The aim here is to find the pressure at which Na2GeO3 (Cmc2_1) has a lattice parameter b of 6.1895 Å, to within 0.0300 Å, using AM05 in VASP 6.6.1. The choice is restricted to the settings 0, 5, 10 and 15 GPa, since runs are possible at these values only.

We start at 0 GPa, which gives 6.2789 Å. It is well established that pressure usually shortens the lattice parameters. With the current value too high, the sensible next choice is 5 GPa, and it yields 6.1338 Å. No available setting works here. The neighbouring settings 0 GPa and 5 GPa bracket the target of 6.1895 Å, yet both miss it by more than the tolerance. The closest result comes from 5 GPa, at 6.1338 Å. Drawing a straight line between the two results puts the target at roughly 3.1 GPa.